Target: a mean nearest-neighbour distance of 2.4927 Å for CeTl3F6 (Fm-3m), to within 0.0020 Å, by varying the pressure. Calculations were done with PBEsol in the unnamed code. Calculations can only be run at the following settings: 0, 0.5, 1, 1.5 and 2 GPa.

At 0 GPa the result is 2.5015 Å.
The current value is too high. As pressure usually brings the atoms closer together, 1 GPa is the sensible next step, and it gives 2.4848 Å.
Drawing a straight line through the last two results suggests about 0.53 GPa. The nearest setting we can use is 0.5 GPa, giving 2.4926 Å.
That is within the tolerance of the target, so the search stops here.